Using WC in SIESTA, the biaxial strain in the (001) plane was adjusted from run to run to bring the Fermi velocity of Li (bcc) to 8.429 ×10⁵ m/s, within 0.010 ×10⁵ m/s. The available settings are limited to -4.5, -3, -1.5 and 0 %.

A first calculation at 0 % returns 8.474 ×10⁵ m/s. The first run used a setting at one end of the available range, and its value was too high. Only settings on one side therefore remain, and the next is −3 %, which gives 8.320 ×10⁵ m/s. The last two runs, joined by a straight line, point to about −0.9 %. Taking the nearest available setting, −1.5 %, gives 8.429 ×10⁵ m/s. This meets the target within the tolerance, and the search finished after three runs.